Search among films that contain titanium by density of states near the Fermi level

A density of states near the Fermi level of 0.778 states/eV per atom, within 0.040 states/eV per atom, is the target for a search among 13 films that contain titanium. Each candidate is calculated in turn with PBEsol in Quantum ESPRESSO.

The mean nearest-neighbour distance of each candidate is known from earlier calculations and is listed below.

```
candidate       crystal structure                     film  mean nearest-neighbour distance (Å)
TiTaRu2(100)                 Pmma                    8.8 Å                                2.591
HfTi2N3(001)                 Immm                   13.7 Å                                2.099
TiMoN2(11-20)               P-6m2                    7.2 Å                                2.025
HfTi2CN2(110)              I4/mmm                    4.4 Å                                2.080
TiIrO4(100)                  Cmmm                   12.8 Å                                1.917
TiCoSi(010)                  Pnma                    5.5 Å                                2.342
TiWGe(10-10)                P-62m                    6.1 Å                                2.521
Ti4CuSi3(001)                   –  10 Å, Cu at the surface                                2.439
TiAg(110)                  P4/nmm                    6.1 Å                                2.768
TiS(10-10)              NiAs type                    8.3 Å                                2.376
TiTaVC3(110)                 I4mm                    6.5 Å                                2.060
TiSi(001)                       –  10 Å, Si at the surface                                2.450
Ti4Ta2Ni3(111)                  –  10 Å, Ta at the surface                                2.469
```

Earlier results for films that contain titanium show that those with a larger mean nearest-neighbour distance mostly have a higher density of states near the Fermi level. For films that contain titanium, this is used to guide the choice. The density of states near the Fermi level of TiS(10-10), taken first, comes out as 1.131 states/eV per atom. A smaller mean nearest-neighbour distance is sought because the last value is too high. The candidate HfTi2N3(001) (2.099 Å) is taken and gives 0.364 states/eV per atom. By linear estimate, the target corresponds to a mean nearest-neighbour distance of about 2.249 Å. The next candidate is therefore TiCoSi(010), whose mean nearest-neighbour distance is 2.342 Å. It gives 0.758 states/eV per atom. The target of 0.778 states/eV per atom is met, so this is the crystal that was looked for.